At what share of N replaced by C does Sc3In2N5 (C2/m) get a distance to the site's neighbours of 2.2791 Å, within 0.0020 Å? Calculations with PBEsol in Quantum ESPRESSO 7.5 answer that. Runs were only possible at 0, 6.67, 10 and 20 %, so the answer is limited to those points.

Starting at 0 %, the result is 2.2654 Å.

With the first run at the end of the range already too low, the search could only move one way. Running 10 % gave 2.2788 Å.

Close enough: the result is within tolerance, and two runs were needed in total.